## On the biaxial strain in the (001) plane required for a prescribed in-plane stress of TiMo (Cmmm)

At which biaxial strain in the (001) plane does the in-plane stress of TiMo (Cmmm) come to -2.31 GPa, within 0.20 GPa? This is determined from PBE calculations carried out in VASP 6.6.1. The set of settings at which runs are possible is limited to -1, -0.5, +0.5 and +1 %.

A first calculation at +1 % gives 2.37 GPa. The current value is too high. It is known that more stretching needs more tensile stress. The search therefore moves to +0.5 %, which yields 1.23 GPa.

A linear estimate from the last two runs gives about -1.05 %. Since -1 % is the nearest available setting, it is used next, yielding -2.44 GPa. The target, -2.31 GPa, is thus reached within the tolerance after three runs.